## The effective hole mass across crystals of space group Imm2 and the crystal closest to a target

Target: an effective hole mass of 0.220 mₑ, with a tolerance of 0.008 mₑ, from a pool of 9 crystals of space group Imm2. We calculate candidates one by one with r2SCAN in GPAW 26.7.0. For each candidate, the band gap is already known from earlier calculations, as listed here.

\begin{tabular}{lr}
\hline
candidate & band gap (eV) \\
\hline
SiGe2 & 0.75 \\
Cd4HgTe5 & 0.80 \\
B3As2N & 0.36 \\
SiGe2SnO8 & 2.57 \\
MgZn2Se3 & 2.31 \\
Al3AsP2 & 1.82 \\
B3SbAs2 & 0.99 \\
Ga3AsP2 & 1.76 \\
B3AsP2 & 1.32 \\
\hline
\end{tabular}

In earlier results for crystals of space group Imm2, the effective hole mass was mostly larger where the band gap was larger. This tells us which candidate to try next. We start with SiGe2: 0.129 mₑ. That is too low, so the next pick has a larger band gap: B3SbAs2, at 0.99 eV. It gives 0.219 mₑ. That is close enough to 0.220 mₑ. This crystal is the answer, and the search took two runs.